We want the biaxial strain in the (001) plane at which the volume per atom of SiC2N4 (Pn-3m) comes to 21.61 Å³, give or take 0.02 Å³, and we are finding it with WC in SIESTA. Only 0, +1, +2 and +3 % are open to us as settings for the runs.

At 0 %, the starting point, the result is 21.77 Å³.

A value that is too high from the very end of the range narrows things down to one side. Our next run therefore used +2 %, and it returned 21.61 Å³.

We are now within the tolerance of the target, so no further runs are needed. In total the search took two runs.